Searching among sheets that contain selenium for a crystal with a chosen electron affinity

The aim is to find which of 10 sheets that contain selenium has an electron affinity of 3.716 eV, within 0.070 eV, calculating one candidate at a time with HSE06 in VASP 6.6.1. The crystal structures used here had been relaxed beforehand with PBE+D3(BJ). Earlier calculations already provide band gap for all candidates, summarised in this table.

```
candidate	form	band gap (eV)
Bi3SbTe3Se3	2 layers	0.7
WSe2	2 layers	1.8
WMoTe2Se2	single layer	1.8
BiSb3Te4Se2	single layer	1.1
HfSnSe2S2	2 layers	0.2
Sn2SeS3	4 layers	1.5
Bi2Se3	turned 180°, Se over Se	1.2
InSe	turned 180°, Se over a hollow	1.7
LiHf2CuSe5	single layer	1.2
GeAsSe	3 layers	2.3
```

For sheets that contain selenium, earlier results indicate that electron affinity mostly falls where band gap is larger. The search uses this to pick candidates.

1. A first calculation on InSe yields 4.296 eV.
2. Too high. Next is GeAsSe, whose band gap of 2.3 eV is larger, with a result of 3.742 eV.

Being within the tolerance, this crystal concludes the search.